# Finding the biaxial strain in the (001) plane that gives Cu3Te2 (P4mm) a chosen density

Which biaxial strain in the (001) plane gives Cu3Te2 (P4mm) a density of 7.61 g/cm³ within 0.02 g/cm³? Runs with PBEsol in VASP answer this. Calculations can be run at 0, +1.5, +3 and +4.5 % and at no other settings.

First run at 0 % gives 7.86 g/cm³. The value so far is too high. Since stretching a crystal usually lowers its density, the next setting is +1.5 %, which gives 7.74 g/cm³.

The last two runs, joined by a straight line, put the target near +3.1 %. At +3 %, the closest setting available: 7.62 g/cm³. That matches 7.61 g/cm³ within tolerance, and the search stops here, after three runs.

Runs in chronological order:

```
strain (%)  density (g/cm³)
0                      7.86
1.5                    7.74
3                      7.62
```